This part records a search among 12 films that contain aluminium for an ionisation energy of 6.022 eV, within 0.060 eV. Each candidate was calculated on its own with LAK in VASP. All structures come from an earlier relaxation with r2SCAN, and I used them as they were.

Here are the candidates with their band gap, as found in earlier calculations:

```json
[
  {"candidate": "AlAgO2(010)", "crystal structure": "Pna2_1", "film": "3.4 Å", "band gap (eV)": 1.94},
  {"candidate": "Al5As3P2(11-20)", "crystal structure": "R3m", "film": "7.9 Å", "band gap (eV)": 1.85},
  {"candidate": "AlPO4(110)", "crystal structure": "C222_1", "film": "5.1 Å", "band gap (eV)": 6.55},
  {"candidate": "AlIn2As3(010)", "crystal structure": "Imm2", "film": "18.9 Å", "band gap (eV)": 1.44},
  {"candidate": "AlInSbP(11-20)", "crystal structure": "P3m1", "film": "4.2 Å", "band gap (eV)": 2.04},
  {"candidate": "ScAl5N6(010)", "crystal structure": "C2/m", "film": "13.2 Å", "band gap (eV)": 1.38},
  {"candidate": "Al2GaSb3(010)", "crystal structure": "Imm2", "film": "6.5 Å", "band gap (eV)": 0.40},
  {"candidate": "Al3AsPN(010)", "crystal structure": "Imm2", "film": "7.4 Å", "band gap (eV)": 1.23},
  {"candidate": "Al2GaAs2P(11-20)", "crystal structure": "P3m1", "film": "7.9 Å", "band gap (eV)": 1.74},
  {"candidate": "Al3GaInP5(11-20)", "crystal structure": "R3m", "film": "5.9 Å", "band gap (eV)": 1.00},
  {"candidate": "Al2PN(11-20)", "crystal structure": "P3m1", "film": "3.5 Å", "band gap (eV)": 3.19},
  {"candidate": "Al2InBi2As(010)", "crystal structure": "Cm", "film": "8.9 Å", "band gap (eV)": 1.03}
]
```

Among films that contain aluminium, the earlier calculations mostly pair a larger band gap with a higher ionisation energy. I applied this rule only to films that contain aluminium when choosing the next candidate.

The first candidate was Al3AsPN(010). Its ionisation energy came out as 4.955 eV. That is too low, so I moved to a crystal with a larger band gap: Al2PN(11-20), at 3.19 eV. It gave 6.000 eV. Since this result is within the tolerance, I stopped here. This is the crystal the search was for.